Search over strain along [0001] under uniaxial stress for Sc2InN3 (P-3m1). Target band gap: 0.872 eV ± 0.010 eV. Method LDA, program GPAW. Runs are possible only at -2, -1, 0, +1 and +2 %.

The starting run, at 0 %, yields 0.930 eV. Result too high, direction unknown. At +2 %: 0.820 eV. The last two runs put the target at about +1.1 % on a straight line. The closest setting, +1 %, gives 0.876 eV. This is within tolerance of the target, so the search ends.